**Matching a target minimum direct gap within a set of crystals that contain phosphorus**

Which of 16 crystals that contain phosphorus has a minimum direct gap of 1.359 eV, within 0.200 eV? We calculate the minimum direct gap one candidate at a time with PBEsol in GPAW 26.7.0. We took structures that had already been relaxed with r2SCAN. The table below gives the known mean atomic mass of each candidate.

```
candidate    structure  mean atomic mass (u)
Al5GaAs5P           Cm                 50.85
AlInP2             R3m                 50.94
GaBPN           Pmn2_1                 31.38
BaPH               R3m                 56.44
InP3O9              Cc                 27.06
AlPO4              I-4                 20.33
AlIn3P4             Pm                 61.92
AlGa2Sb2P         P3m1                 73.49
PbP2H5CI3         Amm2                 55.57
Al2GaInP4         P3m1                 45.30
B2PN             P-4m2                 16.65
Al2InAsP2        I-4m2                 50.94
Ga3As2P          I-4m2                 65.00
AlIn2SbP2         Imm2                 73.39
AlGa3P4          P-43m                 45.01
AlP        zinc blende                 28.98
```

Earlier results give us a hint for crystals that contain phosphorus. Those whose mean atomic mass is higher mostly have a minimum direct gap that is smaller, so we pick candidates with that in mind.

1. We start with Al5GaAs5P, whose minimum direct gap comes out as 1.608 eV.
2. With the result above the target, the next choice is AlInP2, which has a higher mean atomic mass of 50.94 u. Its result is 1.490 eV.

This crystal is the one we were looking for, and the search stops here.